The task is to find which of 11 crystals that contain magnesium reaches a formation energy of -0.975 eV/atom ±0.080 eV/atom. Candidates are run one by one with SevenNet-l3i5+D3(BJ) in SevenNet 0.13.0. Earlier calculations give the mean nearest-neighbour distance of each candidate:

| candidate | structure | mean nearest-neighbour distance (Å) |
|---|---|---|
| MgZnAlGa3O8 | R3m | 1.958 |
| MgZnF4 | I4_1md | 2.009 |
| Mg7HgSe2S6 | Cm | 2.457 |
| Li2MgTa2O7 | I4/mmm | 2.023 |
| Mg3ZnSi2Sn2O12 | P1 | 1.841 |
| Mg2SeS | R3m | 2.469 |
| Mg3ZnO4 | P4/mmm | 2.108 |
| MgCdSeS | R3m | 2.494 |
| Mg3Zn2O5 | R-3m | 2.115 |
| LaMg2TaO6 | C2/m | 2.012 |
| Mg3ZnCd2Se3S3 | P31m | 2.451 |

For crystals that contain magnesium, previous calculations show mean nearest-neighbour distance and formation energy mostly rising together: a larger mean nearest-neighbour distance, a higher formation energy. The choice follows from that.

Mg2SeS goes first and gives a formation energy of -1.354 eV/atom. Too low. A larger mean nearest-neighbour distance should help, so the next candidate is MgCdSeS, with a mean nearest-neighbour distance of 2.494 Å. It gives -0.963 eV/atom. It matches -0.975 eV/atom, which ends the search after two runs.